### Adjusting biaxial strain in the (0001) plane to reach a chosen strain normal to the plane in SiGe (R-3m)

The question was at which biaxial strain in the (0001) plane the strain normal to the plane of SiGe (R-3m) came to −0.7 %, within 0.1 %. This was answered by PBE calculations in CP2K 2026.2. Settings available for the runs: -2, -1, +1 and +2 %. Nothing in between could be run.

Started at −2 %. Result: 0.7 %. Since the value was too high and a crystal that is stretched in a plane usually gets thinner across it, the setting was moved to −1 %. That run gave 0.4 %. The last two results, joined by a straight line, put the target near +2.7 %. The next run was at +2 %, the closest available, and gave −0.7 %. The search ended here, since the result was inside the tolerance. Total: three runs.